The question addressed here is which strain along [11-20] under uniaxial stress gives GaP (wurtzite) a band gap of 1.077 eV, with a tolerance of 0.010 eV. The answer is obtained from rVV10 calculations in VASP 6.6.1. Calculations are available only at the following settings: -1.2, 0, +1.2 and +2.4 %.

A first calculation is carried out at +2.4 %. It gives 0.958 eV.

At the extreme setting used first, the computed value is too low. The remaining settings lie on a single side, and +1.2 % is taken next. It gives 1.075 eV. This result is within the tolerance, and the search ends after two runs.